# Search over biaxial strain in the (001) plane for a chosen mean nearest-neighbour distance of PtS (P4_2/mmc)

At which biaxial strain in the (001) plane does the mean nearest-neighbour distance of PtS (P4_2/mmc) come to 2.3270 Å, within 0.0009 Å? Calculations with PET-OMat-S in UPET answer this. The data set covers -4.5, -3, -1.5 and 0 % and no intermediate settings.

At 0 %, the starting run gives 2.3341 Å. The value so far is too high. Since stretching a crystal usually moves its atoms apart, the next run uses -1.5 %, which gives 2.3272 Å. This is within the tolerance, so the search ends here.